This entry tracks a search for the biaxial strain in the (100) plane that brings the mean nearest-neighbour distance of FeSe2 (Pnnm) to 2.362 Å, within 0.004 Å, using PBEsol calculations in CP2K. Calculations are available only at the following settings: -2.4, -1.2, 0, +1.2 and +2.4 %.

Starting from 0 %, the first result is 2.346 Å. The value so far is too low. Since stretching a crystal usually moves its atoms apart, the next setting to try is +2.4 %, which gives 2.383 Å.

A straight-line estimate through the last two runs lands at about +1.0 %. Since +1.2 % is the nearest available setting, that was run next, giving 2.364 Å. This is within the tolerance of the target, so the search stops here after three runs.

The table below lists every run described above, in the order in which they were made.

| strain (%) | mean nearest-neighbour distance (Å) |
|---|---|
| 0 | 2.346 |
| 2.4 | 2.383 |
| 1.2 | 2.364 |